This page tracks a search among 9 crystals of space group Pnma. The goal is a minimum direct gap of 0.7 eV, give or take 0.1 eV. Candidates are calculated one by one with PBEsol+D3(BJ) in GPAW. We did not relax the structures again here. They had already been relaxed with PBE.

Known values of mean atomic mass for the candidates:

| candidate | mean atomic mass (u) |
|---|---|
| BaCO3 | 39.5 |
| Bi2Se3 | 131.0 |
| SrI2 | 113.8 |
| Bi2Te3 | 160.2 |
| BiSeCl | 107.8 |
| CsI3 | 128.4 |
| CaCO3 | 20.0 |
| KNaTe | 63.2 |
| BiSbSe3 | 113.5 |

Among crystals of space group Pnma, a higher mean atomic mass mostly goes with a smaller minimum direct gap. This comes from earlier results. It helps us pick the next candidate. First up is CaCO3, with a minimum direct gap of 4.7 eV. Too high. We move to a higher mean atomic mass and try Bi2Se3 (131.0 u). The result is 0.9 eV. This is too high. So we pick a crystal with a higher mean atomic mass: Bi2Te3, at 160.2 u. It gives 0.6 eV. This is the crystal the search was after. It took three runs to find it.